Screening point defects in crystals that contain indium for a chosen value of the defect formation energy

Among 13 point defects in crystals that contain indium, we look for one with a defect formation energy of 6.1 eV, within 0.2 eV. Each candidate is calculated in turn, using PBEsol in GPAW.

The following table collects the maximum shift of a host atom of the candidates, as found in earlier calculations.

| candidate | crystal structure | defect | max. shift of a host atom (Å) |
|---|---|---|---|
| Al2In2As3P | R3m | As vacancy (next to 4 In), cell of 31 atoms | 0.6 |
| InN | zinc blende | In interstitial, cell of 33 atoms | 1.9 |
| InTlS2 | R-3m | Tl vacancy, cell of 27 atoms | 0.1 |
| GaInSe2 | – | Se vacancy (next to 3 In), sheet, cell of 35 atoms | 0.3 |
| Sc3In | Cu3Au type | In vacancy, cell of 31 atoms | 0.0 |
| In2AsP | Pm | P-on-In antisite (site 6 of 6), cell of 24 atoms | 0.2 |
| Li3GaIn | R3m | In-on-Ga antisite, cell of 35 atoms | 0.1 |
| GaInTeSe | – | Se-on-Te antisite, sheet, cell of 36 atoms | 0.0 |
| Al2In2SbAs3 | R3m | Al-on-Sb antisite, cell of 32 atoms | 0.2 |
| ScAl2InN4 | P2/m | N vacancy (next to 3 Al, 1 In and 2 Sc), cell of 31 atoms | 0.3 |
| Ga5InAs6 | Pmm2 | As interstitial, cell of 25 atoms | 1.3 |
| AlGaInAs3 | Imm2 | Li interstitial, cell of 31 atoms | 0.1 |
| GaInAs2 | P3m1 | Ga-on-In antisite, cell of 36 atoms | 0.1 |

In earlier results for point defects in crystals that contain indium, candidates with a larger maximum shift of a host atom have mostly had a higher defect formation energy, which points the search in a useful direction.

For the first candidate, the Tl vacancy in InTlS2, the calculation gives 0.9 eV. The value is below the target, so we turn to a crystal with a larger maximum shift of a host atom. For the In interstitial in InN, at 1.9 Å, the result is 6.0 eV. Since the result lies within the tolerance, this is the crystal sought and no further candidates need checking.